Aluminium-doped crystals: screening for a given maximum gap near the Fermi level

The question is which of 14 aluminium-doped crystals has a maximum gap near the Fermi level of 2.922 eV, within 0.100 eV. I calculated candidates one at a time using r2SCAN in the unnamed plane-wave code.

I collected the distance to the site's neighbours of the candidates from earlier calculations in this table:

```json
[
  {"candidate": "Pb3O4", "crystal structure": "Pbam", "defect": "Al-doped, cell of 28 atoms", "mean distance to neighbours (Å)": 1.99},
  {"candidate": "SiGe3", "crystal structure": "R3m", "defect": "Al-doped, cell of 64 atoms", "mean distance to neighbours (Å)": 2.44},
  {"candidate": "ZrHfTi2O8", "crystal structure": "Cm", "defect": "Al-doped, cell of 36 atoms", "mean distance to neighbours (Å)": 1.92},
  {"candidate": "Bi2SeO2", "crystal structure": "I4/mmm", "defect": "Al-doped, cell of 25 atoms", "mean distance to neighbours (Å)": 1.83},
  {"candidate": "Ga2S3", "crystal structure": "P6_1", "defect": "Al-doped, cell of 30 atoms", "mean distance to neighbours (Å)": 2.27},
  {"candidate": "MgZn2Hg2Te5", "crystal structure": "I-4m2", "defect": "Al-doped, cell of 50 atoms", "mean distance to neighbours (Å)": 2.66},
  {"candidate": "Ba2ZrSnO6", "crystal structure": "Fm-3m", "defect": "Al-doped, cell of 40 atoms", "mean distance to neighbours (Å)": 1.99},
  {"candidate": "Si15Ge", "crystal structure": "Cm", "defect": "Al-doped, cell of 48 atoms", "mean distance to neighbours (Å)": 2.46},
  {"candidate": "CdCu2SnSe4", "crystal structure": "I-42m", "defect": "Al-doped, cell of 32 atoms", "mean distance to neighbours (Å)": 2.41},
  {"candidate": "ScZrAgSe4", "crystal structure": "Imma", "defect": "Al-doped, cell of 28 atoms", "mean distance to neighbours (Å)": 2.59},
  {"candidate": "ZnCd3Te2Se2", "crystal structure": "P3m1", "defect": "Al-doped, cell of 32 atoms", "mean distance to neighbours (Å)": 2.52},
  {"candidate": "LiNbO3", "crystal structure": "R3c", "defect": "Al-doped, cell of 40 atoms", "mean distance to neighbours (Å)": 1.93},
  {"candidate": "TiNiO3", "crystal structure": "R-3", "defect": "Al-doped, cell of 40 atoms", "mean distance to neighbours (Å)": 1.94},
  {"candidate": "In4CdP4S", "crystal structure": "R3m", "defect": "Al-doped, cell of 40 atoms", "mean distance to neighbours (Å)": 2.41}
]
```

The choice follows a trend seen earlier among aluminium-doped crystals, where a larger distance to the site's neighbours mostly goes with a smaller maximum gap near the Fermi level.

1. For Al-doped ScZrAgSe4, the first one I calculated, the maximum gap near the Fermi level is 0.560 eV.
2. Too low. I moved to Al-doped Pb3O4, whose distance to the site's neighbours is smaller at 1.99 Å, and got 1.090 eV.
3. Since the result is below the target, I picked Al-doped ZrHfTi2O8, with a smaller distance to the site's neighbours of 1.92 Å. Its result is 2.873 eV.

That matches the target of 2.922 eV within the tolerance, so this crystal is the one, found after three runs.